We seek the share of Cs replaced by K at which CsF (rock salt) attains a density of 3.198 g/cm³ to within 0.100 g/cm³, determining it through PET-MAD-S 1.6+D3(BJ) calculations in UPET 0.3.1. Because runs can be performed only at 0, 12.5, 50, 75 and 100 %, the discussion that follows is confined to these settings.

The opening run is made at 12.5 % and returns 4.514 g/cm³. Being too high, the value calls for a second run to find the direction, and at 0 % this yields 4.707 g/cm³. Drawing a straight line through the last two points suggests roughly 98 %, so the run is made at the nearest setting, 100 %, which yields 2.610 g/cm³. A straight line through the last two runs reaches the target at about 72 %, and the nearest available setting, 75 %, gives 3.219 g/cm³. As this result falls within the tolerance around the target of 3.198 g/cm³, the search stopped at this point.